Search over biaxial strain in the (010) plane for a target volume per atom of TaNbP2 (Imm2)

Calculations with PBE in Quantum ESPRESSO were used to find the biaxial strain in the (010) plane giving TaNbP2 (Imm2) a volume per atom of 15.51 Å³, within 0.04 Å³. No runs were possible between or beyond the listed settings, which were -2.4, -1.2, 0, +1.2 and +2.4 %.

At +2.4 %, the first run gave 16.37 Å³. With the value so far too high, the search moved to the side indicated by the physics, because stretching a crystal usually gives it more volume. The run at +1.2 % gave 16.15 Å³. From the last two runs, a linear estimate pointed to about −2.3 %. At −2.4 %, the nearest setting available, the result was 15.50 Å³. That met the target of 15.51 Å³ within the tolerance, so the search stopped.